Finding the biaxial strain in the (100) plane that gives SrCaRu2O6 (I-42m) a target volume per atom

The goal is a volume per atom of 12.28 Å³, within 0.03 Å³, for SrCaRu2O6 (I-42m), and the setting we vary is the biaxial strain in the (100) plane. All runs use PBE in VASP 6.6.1. Only the settings -1.5, 0, +1.5 and +3 % are available for runs, so the search is limited to these.

The search begins at −1.5 %, where the value is 11.90 Å³.

Our current value is too low. Physics points the way here: stretching a crystal usually gives it more volume. Following that, we moved to +1.5 % and obtained 12.26 Å³.

That is close enough to the target of 12.28 Å³, and no further runs are needed.